The question here is which biaxial strain in the (001) plane brings the in-plane stress of Sr2SnO4 (I4/mmm) to -2.9 GPa within 0.3 GPa. It is answered with PBE calculations in CP2K 2026.2. The choice is limited to -1.5, -0.75, +0.75 and +1.5 %, because runs were possible only at these settings.

The search begins at +0.75 %, and the result there is 1.3 GPa. Up to this point the value was too high. It is known that more stretching needs more tensile stress, so the search moved to -0.75 % and obtained -1.4 GPa. A linear estimate from the last two runs puts the target at about -1.58 %, so the next run is at -1.5 %, the nearest setting available. It gives -3.0 GPa. This is within the tolerance, so the search ended after three runs.